Search among crystals of space group Cmc2_1 for a specified minimum optical phonon frequency

The aim is to identify, among 12 crystals of space group Cmc2_1, one whose minimum optical phonon frequency equals 91.2 cm⁻¹ within 6.0 cm⁻¹. Each candidate is calculated separately in the unnamed code using PBEsol. Previous calculations give the following values of the mean nearest-neighbour distance for the candidates.

```
candidate  mean nearest-neighbour distance (Å)
InB2N3                                   1.666
Ag2SiTe3                                 2.582
Mg2SbN3                                  2.010
MgZn2O3                                  1.968
Mg2AsN3                                  1.879
VZn2N3                                   1.860
SrZnF4                                   2.075
Ag2SnSeS2                                2.459
Li2PNO2                                  1.701
Ga3AsN2                                  2.048
La2Ti2O7                                 1.970
Cd3TeSe2                                 2.665
```

Among crystals of space group Cmc2_1, earlier results indicate that a larger mean nearest-neighbour distance mostly goes with a lower minimum optical phonon frequency. The choice of candidates follows this trend. The initial calculation, for Ag2SiTe3, returns 23.4 cm⁻¹. With the value too low, SrZnF4 is chosen next for its smaller mean nearest-neighbour distance of 2.075 Å. The calculation returns 63.7 cm⁻¹. A linear estimate from the two most recent results places the target near a mean nearest-neighbour distance of 1.729 Å. The closest remaining candidate is Li2PNO2 (1.701 Å), which yields 195.0 cm⁻¹. Linear estimation from the two latest results points to a mean nearest-neighbour distance near 1.997 Å. The remaining candidate closest to this is Mg2SbN3 (2.010 Å), for which the result is 132.8 cm⁻¹. With the value too high, Ga3AsN2 is chosen next for its larger mean nearest-neighbour distance of 2.048 Å. The calculation returns 95.3 cm⁻¹. With this result inside the tolerance, the crystal sought has been found after five runs.